SiC (zinc blende), uniaxial stress. Want −7.68 GPa, within 0.80 GPa. Will scan strain along [001] under uniaxial stress. EDIP calculations in LAMMPS. The available settings are -2.4, -1.2, +1.2 and +2.4 %. Nothing in between can be run.

Started at +1.2 %. Result: 3.83 GPa. Value too high at this point. More stretching needs more tensile stress, so we try −2.4 % next. The run gives −7.85 GPa. That is within the tolerance. We stop here.